Among 10 crystals that contain aluminium, the task is to find one with a formation energy of -0.129 eV/atom, within 0.020 eV/atom. Candidates were run with PET-OMAD-S in UPET 0.3.1, one by one. We already know the mean atomic mass for all candidates, as shown below.

```
candidate	mean atomic mass (u)
Al3Ga3SbN5 (Cm)	40.2
GaAlSb2 (Pmc2_1)	85.1
Al2Ga2PN3 (Cm)	33.3
Al4Ga2As3N3 (P3m1)	42.8
AlGa2InSb2As2 (Pm)	84.3
AlGa3As2P2 (Pm)	56.0
Ti4AlCu3 (I4/mmm)	51.1
Al2GaSb2As (I-4m2)	73.7
Al2InAsN2 (I-4m2)	45.3
Al3B3P2N4 (Cm)	19.3
```

Among crystals that contain aluminium, a higher mean atomic mass has mostly gone with a higher formation energy in earlier results, and the search uses this.

Starting with Al2Ga2PN3, the calculated formation energy is -0.683 eV/atom. The result lies below the target. We therefore moved to a higher mean atomic mass and tried GaAlSb2 (85.1 u), which gives -0.115 eV/atom. The search is finished: this is the crystal that was sought, found after two runs.